For Te (Pm-3m), the biaxial strain in the (110) plane is sought at which the in-plane stress equals 0.50 GPa to within 0.08 GPa. The calculations employ PBEsol and were run in VASP. It should be noted that results can be obtained only at -1.5, -0.75, +0.75 and +1.5 %.

The initial run was made at -1.5 % and produced -1.26 GPa. Because more stretching needs more tensile stress, a value that is too low indicates which side of the range to pursue. The run at -0.75 % was chosen on that basis and yields -0.66 GPa. A linear estimate from the last two results places the target at about +0.70 %. The run was made at +0.75 %, the closest setting available, and yielded 0.53 GPa. The search is therefore complete, having required three runs in total.